Target band gap for CsCl (CsCl type): scan of volume per atom

Which volume per atom gives CsCl (CsCl type) a band gap of 4.01 eV within 0.05 eV? Runs with LDA in the unnamed plane-wave code answer this. Runs are possible only at 31.267, 35.044, 35.398, 35.496 and 43.244 Å³.

The first run, at 31.267 Å³, gives 4.99 eV.

The first run used the extreme setting, and its value was too high, so only settings on one side remain. Next is 35.044 Å³, giving 4.85 eV.

The step helped but not enough. Continuing to 35.496 Å³ gives 4.79 eV.

A straight line through the last two runs reaches the target at about 41.372 Å³. The nearest available setting, 43.244 Å³, gives 4.01 eV.

That matches 4.01 eV within tolerance, and the search stops here, after four runs.

The table lists every run in the order performed.

```
volume per atom (Å³)  band gap (eV)
31.267                         4.99
35.044                         4.85
35.496                         4.79
43.244                         4.01
```